Reaching a target mean nearest-neighbour distance in Zn4PbSe5 (I4/mmm) by varying the pressure

Goal: a mean nearest-neighbour distance of 2.599 Å for Zn4PbSe5 (I4/mmm), within 0.002 Å, by choosing the pressure. Method: MACE-MPA-0, run in MACE. Runs are available only at 0, 1.5, 3 and 4.5 GPa.

The first run, at 0 GPa, gives 2.621 Å. At this point the value is too high. A known fact helps here: pressure usually brings the atoms closer together. It points the search toward 1.5 GPa. The value for 1.5 GPa is 2.610 Å. A linear estimate from the last two runs points to about 3.0 GPa. The closest setting we can use is 3 GPa. The result there is 2.599 Å. The target was 2.599 Å. This result lies within the tolerance, so we stop after three runs.